## Finding the share of Mg replaced by Cd that gives Mg2Si (antifluorite) the wanted extinction coefficient at 193 nm

For Mg2Si (antifluorite), we search for the share of Mg replaced by Cd that gives an extinction coefficient at 193 nm of 1.959, within 0.002. Each run uses PBEsol in VASP. Only 0, 12.5, 62.5, 87.5 and 100 % are available as settings for the runs.

We start at 12.5 % and get 2.028. The value is too high. With only one run we cannot tell the direction, so a second run at 0 % follows and gives 2.043.

Fitting a straight line to the last two runs puts the target near 70 %. We take 62.5 %, the closest setting, which yields 1.963. The last step goes the right way but not far enough, so we continue to 87.5 %. It gives 1.953. The search ends without a match. The neighbouring settings 62.5 % and 87.5 % bracket 1.959, yet both results miss the tolerance. 62.5 % comes closest at 1.963, and linear interpolation between the two puts the target at about 72 %.